The volume per atom of crystals of space group I4/mmm: finding a match to a target

With r2SCAN in VASP 6.6.1, the volume per atom of 14 crystals of space group I4/mmm is calculated in turn to find one within 0.80 Å³ of 18.70 Å³. Known values of mean atomic mass for the candidates:

```
candidate   mean atomic mass (u)
CuAgSn                     96.71
Sc3InN4                    38.21
Al2Ni                      37.55
AuPd3                     129.06
Sr4Sb2O                    87.14
Zr2TaN3                    67.57
Ba3In2O6                   67.06
Zn3Bi                     101.28
Pb4CI4                    149.82
Zn4Bi2O                    99.35
BaCu2S2                    65.71
Li6SeS2                    20.53
CdPb3Se2S2                119.51
Sc5MnAl2C2                 35.77
```

The choice is guided by earlier results for crystals of space group I4/mmm: where the mean atomic mass is higher, the volume per atom is mostly larger as well. Calculated first, Sc5MnAl2C2 gives 17.42 Å³. That is too low, so a crystal with a higher mean atomic mass comes next: Al2Ni, with 37.55 u. It gives 13.04 Å³. Against the rule of thumb, Al2Ni moved the result away from the target. The mean atomic mass alone does not decide, and the search continues. A candidate with a higher mean atomic mass was needed because the result was too low. Zr2TaN3, with 67.57 u, gave 11.57 Å³. Moving to Zr2TaN3 took the result away from the target, so the mean atomic mass is only a rough guide. The search goes on. Since the value is too low, the next candidate has a higher mean atomic mass: CdPb3Se2S2 with 119.51 u, giving 26.56 Å³. A linear estimate from the last two results points to a mean atomic mass of about 92.28 u. The nearest remaining candidate is CuAgSn, at 96.71 u, which gives 18.43 Å³. With 18.43 Å³, CuAgSn meets the target of 18.70 Å³ after five runs.